**Locating a desired density among crystals of two elements**

To find a crystal with a density of 6.499 g/cm³ (tolerance 0.400 g/cm³) among 10 crystals of two elements, we calculated candidates individually with r2SCAN in the unnamed code.

Known values of the mean atomic mass for all candidates are given in the following table.

| candidate | structure | mean atomic mass (u) |
|---|---|---|
| NbP2 | cubic Laves | 51.62 |
| SnSe | P6/mmm | 98.84 |
| MgSe2 | Pa-3 | 60.75 |
| TiAl | Amm2 | 37.42 |
| Pt3Pb | Cu3Au type | 198.11 |
| Sn2O | rutile | 84.47 |
| CuI | zinc blende | 95.22 |
| In2Se3 | C2/m | 93.31 |
| ZnW | Fd-3m | 124.61 |
| FeSi | CsCl type | 41.97 |

Earlier results for crystals of two elements show that those with a higher mean atomic mass mostly have a higher density, and this trend guided the choice of candidates.

The first candidate, NbP2, gives a density of 5.939 g/cm³.

The result falls short of the target. Moving to a higher mean atomic mass, we calculated MgSe2 (60.75 u) and obtained 4.464 g/cm³.

Moving away from the target, the result of MgSe2 shows that the mean atomic mass is not the only relevant factor. We continued with further candidates. Next, Sn2O was chosen for its higher mean atomic mass of 84.47 u, since the previous value was too low. It yields 6.479 g/cm³.

No other candidates were needed, because this crystal meets the target of 6.499 g/cm³ within the tolerance.